### Matching a wanted band gap for NaYS2 (R-3m) by adjusting the share of S replaced by Se

For NaYS2 (R-3m), which share of S replaced by Se brings the band gap to 1.747 eV, within 0.010 eV? Each trial is a PBEsol calculation in GPAW 26.7.0. The available settings are 0, 33.3, 50, 83.3 and 100 %. There are no runs at any other setting.

At 83.3 %, the result is 1.770 eV. That is too high, and one run does not tell us which way to go. So a second run at 50 %: it gives 1.899 eV. Moving that way made it worse, so 100 % next, on the other side. Result: 1.715 eV. No available setting hits 1.747 eV within the tolerance. The two neighbours 83.3 % and 100 % bracket it, and of these 83.3 % is closer, at 1.770 eV. Linear interpolation between them puts the target at about 90 %.